# Target formation energy among crystals that contain tantalum

Which of 12 crystals that contain tantalum has a formation energy of -3.2106 eV/atom, within 0.1000 eV/atom? The formation energy is calculated with r2SCAN in VASP, one candidate at a time. Mean nearest-neighbour distance for each candidate, from earlier calculations:

```
candidate     structure  mean nearest-neighbour distance (Å)
Sr3Hf2TaO9       P4/mmm                               2.2021
TaNbSe5              Pm                               2.5053
Ti3Ta2NbC6         P2/m                               2.1748
Ta7Ag             Im-3m                               2.8505
TaAlO4            I-4m2                               1.9293
TaNbW2Se8            Pm                               2.5191
TaVN2             P-3m1                               2.1430
Ta3C2N              R32                               2.2534
Ta3Al2W3            R32                               2.6086
KNaTa2O6             R3                               2.0453
La3Y3TaNbO14         P1                               2.1062
TaSiSnC            Pmm2                               2.1347
```

The choice is guided by earlier results for crystals that contain tantalum: a larger mean nearest-neighbour distance mostly means a higher formation energy.

Start with TaNbSe5: -0.4974 eV/atom.

Above the target, so a smaller mean nearest-neighbour distance is needed: KNaTa2O6, at 2.0453 Å, gives -2.8817 eV/atom.

The last two results, joined by a straight line, point to a mean nearest-neighbour distance near 1.9818 Å. TaAlO4, at 1.9293 Å, comes nearest and gives -3.1694 eV/atom.

This is the crystal sought. The search took three runs.